Which biaxial strain in the (001) plane brings the in-plane stress of MgCdCu4Si2Se8 (Pm) to -2.25 GPa, within 0.20 GPa, was established by successive PBEsol calculations with VASP. Calculations are available only at -2, -1, +1 and +2 %, so the search is confined to these settings.

At +1 %, the initial run yields 1.09 GPa. Because more stretching needs more tensile stress, a result that is too high points to the side of the range where -1 % lies, and the run at that setting gave -1.09 GPa. Drawing a straight line through the last two points suggests a setting of about -2.1 %. The calculation at -2 %, the nearest possible value, gives -2.16 GPa. That result falls within the tolerance, which brought the search to an end.